Finding the biaxial strain in the (001) plane at which CrSi (P2_13) reaches a target mean nearest-neighbour distance

At what biaxial strain in the (001) plane does CrSi (P2_13) reach a mean nearest-neighbour distance of 2.3097 Å, within 0.0010 Å? Calculations with r2SCAN in VASP can answer that, as follows. Runs can be set up at 0, +1, +2 and +3 %, but not at any setting other than these.

A first run at 0 % comes out at 2.2826 Å. So far the result is too low, and because stretching a crystal usually moves its atoms apart, the search moves to +1 %. That run gives 2.2915 Å. Drawing a straight line through the last two points puts the target near +3.0 %. I used +3 %, the closest available setting, and got 2.3100 Å. That counts as a match for the target, and the search is finished after three runs.

Here are all the runs described above, in the order they were made:

```
strain (%)	mean nearest-neighbour distance (Å)
0	2.2826
1	2.2915
3	2.3100
```